# Volume per atom among crystals that contain tellurium

Which of these 14 crystals that contain tellurium reaches a volume per atom of 27.31 Å³? A miss of up to 0.60 Å³ is allowed. We compute the volume per atom of one candidate after another, using PBEsol in GPAW.

We start from the mean atomic mass, which is known for all candidates:

| candidate | structure | mean atomic mass (u) |
|---|---|---|
| Ba4Te3Se | Pm-3m | 126 |
| Cd3PbTe4 | Pm-3m | 132 |
| ScAlTe2H2 | Pmm2 | 55 |
| CrPtTe4 | P-3m1 | 126 |
| ZnGeTe2 | R-3m | 98 |
| GaAgTe2 | Pmn2_1 | 108 |
| GaInHgTe4 | Ama2 | 128 |
| Zn2Cd2Te3Se | P3m1 | 102 |
| InBiTe | P3m1 | 150 |
| GaAgTeSe | Cc | 96 |
| Zn2Cd2TeSe2S | P31m | 84 |
| FeTeS | Pmn2_1 | 72 |
| BaFeTeS | Pmm2 | 88 |
| Ag2TeH2O | Pm | 60 |

Earlier work on crystals that contain tellurium helps here. In those crystals, the volume per atom mostly rises as the mean atomic mass rises. So we pick candidates accordingly. We begin with Zn2Cd2TeSe2S. It gives 25.54 Å³. The value falls short. We choose BaFeTeS next, since its mean atomic mass, 88 u, is higher. It gives 25.83 Å³. A higher mean atomic mass should bring the value up. So we try GaAgTeSe, at 96 u. The result is 27.01 Å³. This is the crystal we were looking for.